For SrGaSnH (P3m1), the aim is to find the strain along [0001] under uniaxial stress at which the longitudinal speed of sound comes to 3.900 km/s within 0.008 km/s. Calculations with PBEsol, carried out in Quantum ESPRESSO, settle the matter. It should be kept in mind that the available settings are restricted to 0, +1.5, +3 and +4.5 %, and no calculation can be performed between or beyond them.

At 0 %, the starting point, the result is 4.058 km/s. The search began at an end of the available settings, where the result proved too high. With every remaining option on the opposite side, the natural next step was +3 %, and it produced 3.959 km/s. A straight line through the last two runs reaches the target at about +4.8 %. The nearest available setting is +4.5 %, which gives 3.905 km/s. This meets the target 3.900 km/s within the tolerance, which concludes the search after three runs.

For reference, the table below lists every run discussed so far, arranged in the sequence in which each was made.

| strain (%) | longitudinal speed of sound (km/s) |
|---|---|
| 0 | 4.058 |
| 3 | 3.959 |
| 4.5 | 3.905 |